Among crystals that contain aluminium, a crystal with the wanted Young's modulus

This section searches 10 crystals that contain aluminium for one whose Young's modulus is 110.5 GPa, within 8.0 GPa. Each candidate is calculated in turn with PBEsol in CP2K.

The following table lists the volume per atom of each candidate, taken from earlier calculations.

<table>
<tr><th>candidate</th><th>structure</th><th>volume per atom (Å³)</th></tr>
<tr><td>Al3Cu</td><td>C2/m</td><td>14.949</td></tr>
<tr><td>TiAl3</td><td>I4/mmm</td><td>15.726</td></tr>
<tr><td>LaScAl4</td><td>F-43m</td><td>20.251</td></tr>
<tr><td>Al2GaN3</td><td>P3m1</td><td>10.928</td></tr>
<tr><td>AlPt</td><td>P2_13</td><td>14.565</td></tr>
<tr><td>Al3GaSb2As2</td><td>Fmm2</td><td>26.562</td></tr>
<tr><td>SrAlSn</td><td>P-6m2</td><td>29.403</td></tr>
<tr><td>AlAs</td><td>wurtzite</td><td>23.446</td></tr>
<tr><td>AlCo</td><td>CsCl type</td><td>11.223</td></tr>
<tr><td>AlWSe4</td><td>C2/m</td><td>21.106</td></tr>
</table>

Since earlier results for crystals that contain aluminium show that those with a larger volume per atom mostly have a lower Young's modulus, the volume per atom of each candidate offered a guide to where its Young's modulus would lie.

The first candidate is AlWSe4, and its Young's modulus comes out as 94.3 GPa. The result lies below the target. The next candidate therefore has a smaller volume per atom: LaScAl4, at 20.251 Å³, which gives 109.8 GPa. With this, the search has found the crystal it was looking for after two runs.